## Search over strain along [100] under uniaxial stress for the wanted mean nearest-neighbour distance of Al2GaInN4 (P-42m)

This part of the work searches over strain along [100] under uniaxial stress for Al2GaInN4 (P-42m) until its mean nearest-neighbour distance matches 1.9554 Å to within 0.0004 Å, using PET-OMat-S calculations in UPET. The available settings are -2, -1, 0, +1 and +2 %, and nothing in between can be run.

We started at 0 % and got 1.9601 Å. Our current value is too high, and stretching a crystal usually moves its atoms apart. That tells us which side to search, so the next setting was −1 %, giving 1.9577 Å. The linear estimate from the two most recent runs is about −2.0 %, so we went to the nearest available setting, −2 %. That gives 1.9555 Å. This is close enough to the target of 1.9554 Å, and we stop after three runs.